Calculations with LDA in the unnamed code are used to identify which of 10 crystals that contain copper reaches a mean nearest-neighbour distance of 2.437 Å, within 0.020 Å. The candidates are treated one at a time. For each candidate, the mean atomic mass is available in advance, as shown here.

```
candidate,mean atomic mass (u)
Sr3Fe2CuO6 (P4/mmm),44.5
SrEuCuO4 (I4mm),52.4
Ca2Cu3Cl2O4 (I4/mmm),36.9
Co4Ni3Cu (Pmmm),59.4
CoNiCu2 (P4mm),61.2
Cu2Ag2PI (P4mm),83.5
FeCu3Se2S2 (Cmm2),58.6
NiCuPdSb (Pmmm),87.6
Al2Ni5Cu (I4/mmm),51.4
ZrTlCuN2 (P-4m2),77.4
```

For crystals that contain copper, earlier work suggests a general tendency: where the mean atomic mass is higher, the mean nearest-neighbour distance is mostly larger as well. The search makes use of this.

The search starts with FeCu3Se2S2, which gives 2.235 Å. With the value below the target, ZrTlCuN2 is chosen for its higher mean atomic mass of 77.4 u. Its result is 2.236 Å. Too low, then. Moving to a higher mean atomic mass leads to NiCuPdSb (87.6 u), for which the calculation returns 2.627 Å. The target should lie near a mean atomic mass of 82.6 u, by a straight line through the last two results. Cu2Ag2PI has 83.5 u, the nearest value left. The calculation gives 2.442 Å. At 2.442 Å, the value for Cu2Ag2PI satisfies the requirement, after four runs in all.